The aim is to find the strain along [001] under uniaxial stress at which the density of TaNb5N6 (Imm2) reaches 9.59 g/cm³, within 0.01 g/cm³. This is determined by calculations with PBEsol in VASP 6.6.1. Runs can be performed at -3, -2, -1 and 0 %, and at no other setting.

Starting at 0 %, the calculation returns 9.48 g/cm³. It is known that stretching a crystal usually lowers its density. As the value was too low, the search moved to -1 %, and the result was 9.53 g/cm³. Linear estimation from the last two runs places the target near -2.2 %. The closest available setting, -2 %, gives 9.59 g/cm³. This is within the tolerance, and the search was stopped after three runs.

All runs are collected in the following table in the order of execution.

| strain (%) | density (g/cm³) |
|---|---|
| 0 | 9.48 |
| -1 | 9.53 |
| -2 | 9.59 |